The mean nearest-neighbour distance of LaAlO3 (cubic perovskite) depends on the biaxial strain in the (111) plane, and PET-OMat-S runs in UPET are used to find where it reaches 2.050 Å, within 0.002 Å. The set of permitted settings is limited to -2, -1, 0, +1 and +2 %.

Starting at +1 %, the run returns 2.071 Å. −1 % is chosen next because the value is too high and stretching a crystal usually moves its atoms apart. The calculation returns 2.050 Å. The target of 2.050 Å is met within the tolerance after two runs.